To find which of 10 crystals of space group Pm had a longitudinal speed of sound of 7.8 km/s (tolerance 0.2 km/s), I calculated the longitudinal speed of sound candidate by candidate using UPET with PET-OMAD-S.

I started from the mean nearest-neighbour distance values that earlier calculations had produced for the candidates:

```
candidate    mean nearest-neighbour distance (Å)
GaAl3N4                                    1.897
Al2Ga2PN3                                  1.968
HfPt3Si4                                   2.477
Zn3HgTeSe2S                                2.454
Al2Ga2Sb3As                                2.557
TiPtSiGe                                   2.526
Cd3Pt3Sn2                                  2.714
Ta3NbSe6                                   2.564
TaNbW2C2N2                                 2.194
Si7GeC8                                    1.889
```

Among crystals of space group Pm, earlier results showed mean nearest-neighbour distance and longitudinal speed of sound mostly moving in opposite directions: a larger mean nearest-neighbour distance usually meant a lower longitudinal speed of sound. This guided the choice. First I calculated Ta3NbSe6. Its longitudinal speed of sound was 4.0 km/s. That was too low, so I took a crystal with a smaller mean nearest-neighbour distance next: TaNbW2C2N2, with a mean nearest-neighbour distance of 2.194 Å. It gave 6.8 km/s. The last two points, on a straight line, pointed to a mean nearest-neighbour distance of about 2.062 Å. Among the remaining crystals, Al2Ga2PN3 with 1.968 Å was closest. It gave 7.3 km/s. Since the value was too low, I went for GaAl3N4, with a smaller mean nearest-neighbour distance of 1.897 Å. It came out at 9.2 km/s. After four runs, I stopped the search with nothing found. The target was 7.8 km/s. The results and the search rule put the wanted mean nearest-neighbour distance between 1.897 Å and 1.968 Å, and no candidate left untried had a mean nearest-neighbour distance there. The nearest we got was Al2Ga2PN3, with 7.3 km/s.